### Targeting a specified density in TiPt3Si4 (Pm) through control of biaxial strain in the (001) plane

At what biaxial strain in the (001) plane does TiPt3Si4 (Pm) attain a density of 10.17 g/cm³, to within 0.02 g/cm³? Calculations with PET-MAD-S 1.6 in UPET 0.3.1 are used to answer this. Within this study, a crystal can be evaluated at -1.5, 0, +1.5 and +3 % only.

The first run, at −1.5 %, gives 10.33 g/cm³. So far the value is too high. It is known that stretching a crystal usually lowers its density. The search therefore moves to 0 %, and the result is 10.17 g/cm³. The target of 10.17 g/cm³ is thereby met within the tolerance, and the search stops here.